**Re (hcp) and the biaxial strain in the (11-20) plane needed for a target volume per atom**

At which biaxial strain in the (11-20) plane does the volume per atom of Re (hcp) reach 14.90 Å³, within 0.03 Å³? Calculations with EAM in LAMMPS 22 Jul 2025 answer this. Each candidate setting must come from this list: 0, +1, +2 and +3 %.

Starting at +2 %, we get 15.06 Å³.
So far the result is too high, and physics points the way: stretching a crystal usually gives it more volume. The search therefore tries 0 % and obtains 14.71 Å³.
A linear estimate from the last two results points to about +1.1 %. We run the closest setting, +1 %, and get 14.88 Å³.
That is within the tolerance, so the search stops here.